Here we search for the biaxial strain in the (001) plane that gives NiPd2PtSi4 (P4mm) a volume per atom of 13.457 Å³, with a tolerance of 0.030 Å³, by running MACE-MPA-0 calculations in MACE 0.3.16. Runs are available at -3.6, -2.4, -1.2 and 0 % and at no other settings.

Our starting point is 0 %, which gives 13.672 Å³. The value so far is too high. We know that stretching a crystal usually gives it more volume, so the next setting to try is −2.4 %. It gives 13.283 Å³. A straight line through the last two runs reaches the target at about −1.3 %. The nearest available setting is −1.2 %, which gives 13.470 Å³. We are now close enough to the target of 13.457 Å³, and the search is complete after three runs.